### Search over biaxial strain in the (001) plane for the in-plane stress of GaInCu2Se4 (I-4)

For GaInCu2Se4 (I-4), the biaxial strain in the (001) plane giving an in-plane stress of -0.59 GPa, within 0.10 GPa, was sought. The runs used PET-MAD-S 1.6 in UPET. Runs were available for -2, -1, +1 and +2 %, and only for these.

A first run was made at -2 %. It gave -1.29 GPa. The result up to this point was too low, and more stretching needs more tensile stress. The search accordingly moved to +1 %, where the value was 0.61 GPa. From the last two runs, a linear estimate placed the target near -0.9 %. Since -1 % was the closest available setting, it was used, giving -0.63 GPa. This lay close enough to -0.59 GPa, and the search was ended after three runs.